### Finding the strain along [0001] under uniaxial stress that gives Cs2GaAgCl6 (P-3m1) the wanted volume per atom

I want to know at which strain along [0001] under uniaxial stress the volume per atom of Cs2GaAgCl6 (P-3m1) comes to 32.216 Å³, within 0.040 Å³. To find out, I run PBE calculations in GPAW. I can only run the calculation at the following settings: 0, +0.8, +1.6 and +2.4 %.

A run at 0 % comes first, and it yields 31.752 Å³. My result is too low at this point. Since stretching a crystal usually gives it more volume, the next setting should be +1.6 %. It gives 32.223 Å³. This result lies within the tolerance of the target value, so no further run is needed. Between the runs, an interpolation places exactly 32.216 Å³ at roughly +1.576 %.